The task is to identify, among 13 crystals that contain strontium, a crystal whose formation energy equals −1.5277 eV/atom within 0.1000 eV/atom. Calculations are performed with r2SCAN in VASP for one candidate at a time.

For each candidate, the volume per atom is already known from previous calculations, as the table shows.

```
candidate             volume per atom (Å³)
SrO (P6_3/mmc)                       20.43
SrAl2PbO6 (P4/mmm)                   10.73
SrMgTe2 (R-3m)                       31.71
SrCu2As2 (P-3m1)                     20.63
Ba2SrCaTi4O12 (I4mm)                 12.33
SrMnO3 (P6_3/mmc)                    12.45
SrNbNO2 (P4mm)                       13.99
SrTiGaIr (F-43m)                     18.06
Rb3Sr (Cu3Au type)                   82.58
Sr2HfTiO6 (Fm-3m)                    12.87
Sr2TaInO6 (I4/m)                     13.50
Sr2CdPt (R3m)                        36.44
SrTi2PbO6 (Fm-3m)                    12.11
```

For crystals that contain strontium, earlier results indicate that a larger volume per atom mostly comes with a higher formation energy, so the next candidate is picked accordingly.

The calculation for SrMnO3, the first candidate, yields −2.5777 eV/atom. Because the last result is too low, we move to SrMgTe2, whose volume per atom of 31.71 Å³ is larger. The calculation yields −1.4706 eV/atom. The crystal therefore matches the target within the tolerance and is the one the search was looking for.